At which pressure does the effective hole mass of Rb2SeI3Cl3 (R3m) reach 0.884 mₑ, within 0.020 mₑ? Calculations with PBE+D3(BJ) in GPAW 26.7.0 answer this. The crystal structures were relaxed beforehand with PBEsol, a different method from the one used for these values. Calculations are available only at the following settings: 0, 2, 4 and 6 GPa.

We start at 4 GPa and obtain 0.797 mₑ.

The result is too low, but one run says nothing about the direction. A second run at 2 GPa gives 0.882 mₑ. This lies close enough to the target, and we stop here.